# InAuSn3 (Cc): adjusting biaxial strain in the (100) plane to obtain a required volume per atom

At which biaxial strain in the (100) plane does the volume per atom of InAuSn3 (Cc) reach 26.34 Å³, within 0.01 Å³? This is determined here through PBE calculations in VASP. Only the settings -0.5, 0, +0.5 and +1 % are accessible to the calculations.

Starting at +1 %, the value obtained is 26.43 Å³. At this stage the result is too high. It is known that stretching a crystal usually gives it more volume. The search therefore moves to 0 %, where the value is 26.27 Å³. A linear estimate from the last two results places the target near +0.44 %. At +0.5 %, the closest setting available, the value is 26.34 Å³. With this result inside the tolerance, the search stops.